Screening crystals that contain magnesium by effective electron mass

There are 15 crystals that contain magnesium to choose from, and the one wanted has an effective electron mass of 0.36 mₑ, to within 0.01 mₑ. Its effective electron mass is found by calculations with PBEsol in FLEUR, done for one candidate after another. Before these calculations, the crystal structures were relaxed with PBE, which is another method. The band gap of each candidate is already known from earlier calculations and is listed in the table below.

```
candidate           band gap (eV)
Mg4ZnO5 (I4/m)              3.072
MgPbSeS (R3m)               0.741
Mg2ZnO3 (P-3m1)             2.835
Mg2Zn3O5 (R3m)              1.240
MgZnF4 (Cmmm)               4.727
MgCdS2 (R-3m)               1.282
MgPbO3 (R3c)                0.859
MgPb2Br6 (P-3m1)            2.590
MgZnSe2 (P-4m2)             1.608
Mg3Zn2O5 (R-3m)             2.184
Mg2SiSnO6 (R3)              3.312
MgIn4CdO8 (F-43m)           1.228
MgTe (wurtzite)             2.256
SrMgZnN2 (P2/c)             1.003
CsRbMg2Cl6 (P-6m2)          4.820
```

Previous results for crystals that contain magnesium indicate that the effective electron mass is mostly larger where the band gap is larger. This relation guided the search.

For the first candidate, Mg2ZnO3, the calculated effective electron mass is 0.29 mₑ.

This is too low, so the next candidate has a larger band gap: Mg2SiSnO6, with 3.312 eV. It gives 0.36 mₑ.

This is within the tolerance of the target, so this crystal is the one that was looked for.